The question is which of 12 crystals that contain cadmium reaches a formation energy of -1.07 eV/atom within 0.05 eV/atom. Calculations with PBE+D3(BJ) in SIESTA address one candidate at a time.

The mean nearest-neighbour distance of each candidate is known from earlier calculations:

```
candidate	structure	mean nearest-neighbour distance (Å)
MgCdS10	C2/m	2.1860
Mg4Cd2Te3Se2S	Cm	2.6201
MgCdO2	R-3m	2.2011
CdSnO3	Pnma	2.1376
CdSnO3	R-3	2.1207
MgZn6CdO8	Cm	1.9997
Cd7Se6S	Imm2	2.6211
ZnCdHgTe3	P3m1	2.7603
Mg2Zn2Cd2S5O	Cm	2.3027
CdHgS2	P3m1	2.5593
MgZn6CdS8	P-42m	2.3696
ZnCdHgSe3	P3m1	2.5810
```

Guide for the choice: in earlier results on crystals that contain cadmium, those with a larger mean nearest-neighbour distance mostly had a higher formation energy.

Starting with ZnCdHgSe3, the calculation gives -0.43 eV/atom. A candidate with a smaller mean nearest-neighbour distance should bring the value down. The next one is Mg2Zn2Cd2S5O, whose mean nearest-neighbour distance is 2.3027 Å, and it gives -1.09 eV/atom. This crystal satisfies the search for -1.07 eV/atom. Total: two runs.